The question here is simple: which biaxial strain in the (11-20) plane gives LiZnC12 (P6/mmm) a volume per atom of 13.64 Å³, to within 0.04 Å³? We answer it step by step with PBE calculations in the unnamed code. Only the following settings are available for the runs: -1.6, -0.8, 0, +0.8 and +1.6 %.

A first run at +1.6 % returns 13.86 Å³.

So far the value is too high. Since stretching a crystal usually gives it more volume, the next setting to try is +0.8 %, which gives 13.66 Å³. This is within the tolerance, so the search ends here.